# Which of the crystals of three elements has the volume per atom we want

The question is which of 11 crystals of three elements has a volume per atom of 15.4 Å³, within 0.7 Å³. I calculated the volume per atom for one candidate at a time, with MACE-MPA-0 in MACE. This table lists the known mean atomic mass of every candidate.

```
candidate             mean atomic mass (u)
MnAl2Ni3 (P4/mmm)                       47
Ta4Al11Ru (C222)                        70
CsSe2O6 (Fd-3m)                         43
AlSbAs2 (P-4m2)                         75
HfTaSi2 (Pmmn)                         104
Cs3CuGe4 (Pmmn)                         94
SnPb5Se6 (C2/m)                        136
ZrHfSi2 (Pm)                            81
Zr3Ti2Si3 (P6_3/mcm)                    57
Hf3TiO8 (Cmmm)                          59
Al2PN (R-3m)                            25
```

Among crystals of three elements, a higher mean atomic mass mostly goes with a larger volume per atom. That is what earlier results show. It guided my choice here.

I started with ZrHfSi2, which gives 17.3 Å³.

The result is above the target. I moved to a crystal with a lower mean atomic mass, Ta4Al11Ru with 70 u. It comes out at 15.4 Å³.

So Ta4Al11Ru fits, with a result of 15.4 Å³. I needed two runs to get there.